Screening of films with (111) faces for a chosen work function

This search looks through 10 films with (111) faces for a work function of 3.8 eV, within 0.1 eV. I ran r2SCAN calculations in the unnamed plane-wave code for one candidate after another.

From earlier calculations I already have the mean nearest-neighbour distance for every candidate, as shown in the following table.

| candidate | crystal structure | film | mean nearest-neighbour distance (Å) |
|---|---|---|---|
| In(111) | bcc | 4.3 Å | 3.267 |
| HfRh3(111) | Cu3Au type | 4.5 Å | 2.635 |
| ThTl3(111) | Cu3Au type | 8.2 Å | 3.278 |
| CoPt3(111) | – | 11 Å, Co at the surface | 2.686 |
| Al2Ag3(111) | – | 12 Å, Al at the surface | 2.833 |
| Ir(111) | fcc | 11.1 Å | 2.684 |
| Th3Na(111) | Cu3Au type | 5.7 Å | 3.364 |
| Ti3Au(111) | Cu3Au type | 9.3 Å | 2.833 |
| YB6(111) | Pm-3m | 9.3 Å | 1.799 |
| In3Sn(111) | – | 9 Å, Sn at the surface | 3.054 |

I guide the choice by a trend seen in earlier results for films with (111) faces: those with a larger mean nearest-neighbour distance mostly have a smaller work function. I started with Ir(111) and obtained 5.6 eV. To bring the value down, I picked ThTl3(111), with a larger mean nearest-neighbour distance (3.278 Å), and got 3.8 eV. This is the crystal the search was meant to find, and no further candidates need checking.